Of 9 crystals of space group Cm, the aim was to identify one with a shear modulus of 33.2 GPa, to within 0.3 GPa. The shear modulus was obtained with GFN1-xTB in tblite 0.8.0, candidate by candidate. The table below lists the mean nearest-neighbour distance of the candidates, as obtained in earlier calculations.

```
candidate      mean nearest-neighbour distance (Å)
Al6SbAs4P                                   2.3952
HfSi4C5                                     1.9438
Al2AsP                                      2.3846
Si2Ge2Sn                                    2.4626
Ge7Sn                                       2.4976
AlGa3InAsP4                                 2.4184
Al3Ga2InAs3P3                               2.3981
Si5Ge2Sn2C                                  2.2617
GaAlAs2                                     2.4410
```

Earlier results for crystals of space group Cm showed that those with a larger mean nearest-neighbour distance mostly had a lower shear modulus, and this guided the choice of candidates. The calculation for Al3Ga2InAs3P3, the first candidate, gave 28.6 GPa. The value fell short of the target, and Al2AsP, whose mean nearest-neighbour distance of 2.3846 Å was smaller, was calculated next. It gave 33.1 GPa. It was thus the crystal the search had aimed at, and no further candidates were examined.